Finding the pressure at which Si3N4 (Fd-3m) reaches a target minimum direct gap

The aim of this numerical experiment is to find the pressure at which the minimum direct gap of Si3N4 (Fd-3m) reaches 3.54 eV, within 0.01 eV, using PBE+D4 calculations in VASP 6.6.1. Only the settings 0, 4, 8 and 16 GPa are admissible in the runs, which means that the search proceeds over these values alone.

The search opens with a run at 0 GPa, which gives 3.45 eV. With the first run placed at the outermost setting and its result below the target, every remaining candidate lies on one side. The next step is 8 GPa, and it gives 3.54 eV. The run at 8 GPa gives 3.54 eV, which is within the tolerance, so the search is complete after two runs.